There are 11 crystals that contain oxygen to choose from. We want one with a minimum direct gap of 9.285 eV, give or take 0.100 eV. Each candidate is calculated in turn with G0W0@HSE06 in VASP. Before these calculations, the structures had been relaxed with PBEsol.

One property is known from the start: the mean atomic mass. The table lists it for every candidate.

| candidate | structure | mean atomic mass (u) |
|---|---|---|
| KTlO | C2/m | 86.49 |
| CrSbO3 | R3c | 44.35 |
| ScCrO3 | R3c | 28.99 |
| CrBiO3 | R3c | 61.79 |
| SiO2 | P4_12_12 | 20.03 |
| Ca3ZrTi2O9 | P-3m1 | 30.08 |
| Zr2N2O | I4/mmm | 45.29 |
| ZrWMoO8 | Cm | 45.36 |
| Ba3ZrTi2O9 | P-3m1 | 49.53 |
| Sr3ZrTi2O9 | P-3m1 | 39.59 |
| GeO2 | P4_12_12 | 34.88 |

Earlier results for crystals that contain oxygen show a pattern. Those with a higher mean atomic mass mostly have a smaller minimum direct gap. This guides the choice of the next candidate.

First up is CrSbO3, with a minimum direct gap of 4.533 eV. That falls short. Next is SiO2, whose mean atomic mass is lower at 20.03 u. The calculation yields 9.268 eV. The result is within the tolerance of the target value. This crystal is the answer.